This workflow searches for the pressure that brings the change in volume per atom of V (bcc) to -3.409 % (tolerance 0.200 %). Each run is an SCAN calculation in GPAW 26.7.0. The workflow supports runs at the following settings only: 2.5, 5, 7.5 and 10 GPa.

The first run, at 5 GPa, gives -2.387 %. This is too high, and one run does not show which way to go, so a second run is made at 7.5 GPa. It gives -3.484 %. With this value inside the tolerance, the workflow finishes.